Picking one of the crystals that contain tungsten by its band gap

Which of these 10 crystals that contain tungsten has a band gap of 1.676 eV, within 0.020 eV? To find out, I calculate the band gap for one candidate at a time with PBE0 in PySCF 2.15.1. The crystal structures were relaxed beforehand with a different method, PBE+D3(BJ). The table below gives the known mean atomic mass of each candidate.

| candidate | mean atomic mass (u) |
|---|---|
| WS2 (P6_3/mmc) | 82.65 |
| W2Se3S (P3m1) | 106.11 |
| WSe2 (P6_3/mmc) | 113.93 |
| WMoSe4 (P-6m2) | 99.28 |
| WMoS4 (P-6m2) | 68.01 |
| WS2 (R3m) | 82.65 |
| WTeS (R3m) | 114.50 |
| WTeS (P-3m1) | 114.50 |
| WMoTe2Se2 (P3m1) | 115.49 |
| W2SeS3 (P3m1) | 90.47 |

For crystals that contain tungsten, earlier results suggest that the mean atomic mass and the band gap mostly move in opposite directions: a higher mean atomic mass tends to mean a smaller band gap. I chose the candidates with this in mind. I started with WMoS4, which gave 2.055 eV. The value is too high, so the next choice was W2SeS3, whose mean atomic mass is higher at 90.47 u. It came out at 2.023 eV. That is too high, so the next candidate has a higher mean atomic mass: WSe2, with 113.93 u. It gave 2.022 eV. Since the result is above the target, I moved to a higher mean atomic mass and took WMoTe2Se2 (115.49 u), which gave 1.669 eV. With 1.669 eV, WMoTe2Se2 meets the target of 1.676 eV. In all, this took four runs.